Using GPAW with PW91, I determine which of 9 crystals that contain nickel has a maximum zone-centre phonon frequency without LO shift of 292.90 cm⁻¹, to within 4.00 cm⁻¹, by calculating one candidate after another.

From earlier calculations I already have the mean nearest-neighbour distance for every candidate:

| candidate | structure | mean nearest-neighbour distance (Å) |
|---|---|---|
| AlNi | CsCl type | 2.51 |
| NiSi2 | fluorite | 2.36 |
| HfNiSn | half-Heusler | 2.65 |
| NiPdSi | half-Heusler | 2.40 |
| TiAlNi2 | Heusler | 2.55 |
| NiSi | CsCl type | 2.46 |
| ZrNiSn | half-Heusler | 2.66 |
| AlNi2W | Heusler | 2.56 |
| TiNiSn | half-Heusler | 2.57 |

I guide the choice by a trend seen in earlier results for crystals that contain nickel: those with a larger mean nearest-neighbour distance mostly have a lower maximum zone-centre phonon frequency without LO shift. My first calculation is for TiAlNi2. It gives 310.18 cm⁻¹. Too high. The next candidate has a larger mean nearest-neighbour distance: TiNiSn (2.57 Å). The result is 243.49 cm⁻¹. A straight line through the last two results puts the target at a mean nearest-neighbour distance of about 2.56 Å. Among the remaining candidates, AlNi2W comes nearest (2.56 Å). It gives 293.20 cm⁻¹. That matches the target of 292.90 cm⁻¹ within the tolerance, and I stop after three runs.